We want to find the biaxial strain in the (110) plane at which VO2 (rutile) has a maximum zone-centre phonon frequency without LO shift of 646.05 cm⁻¹, within 3.00 cm⁻¹. The runs are done with r2SCAN in the unnamed plane-wave code. Keep in mind that calculations are available only at -0.75, 0, +0.75 and +1.5 %, so the answer has to be one of these settings.

We start at +0.75 % and obtain 628.11 cm⁻¹.

Since the result lies below the target and a single run shows no trend, we add a run at 0 %. It gives 645.45 cm⁻¹.

The target is met within the tolerance, and the search is complete.